# How the strain along [1-100] under uniaxial stress can be chosen to give ZrHfN2 (P-6m2) a required volume per atom

Here the aim is to adjust the strain along [1-100] under uniaxial stress until the volume per atom of ZrHfN2 (P-6m2) comes within 0.01 Å³ of 11.56 Å³. Each run is a calculation with PET-OMAD-S in UPET 0.3.1. It should be kept in mind that runs are possible at -0.5, 0, +0.5 and +1 % and at no other settings.

To begin with, we try +1 %, and the result is 11.59 Å³. The value so far is too high. We know that stretching a crystal usually gives it more volume, so the next setting to try is 0 %. It gives 11.53 Å³. If we draw a straight line through the last two runs, it meets the target at roughly +0.50 %. We therefore take the nearest available setting, +0.5 %, and obtain 11.56 Å³. The value agrees with the target of 11.56 Å³ within the tolerance, which concludes the search after three runs.